The target is a density of 3.94 g/cm³ for CaSe (rock salt), within 0.02 g/cm³. The setting to vary is the pressure. Each run uses optB88-vdW in VASP. The choice of setting is limited to 0, 1.5, 3 and 6 GPa.

Start at 3 GPa. The result is 4.00 g/cm³.

The result is too high. Recall that pressure raises the density. We therefore try 1.5 GPa and get 3.90 g/cm³.

The search ends without a match. 3.94 g/cm³ falls between the results of the neighbouring settings 1.5 GPa and 3 GPa, but neither is within the tolerance. The closest is 1.5 GPa, at 3.90 g/cm³. Interpolating in a straight line gives about 2.1 GPa.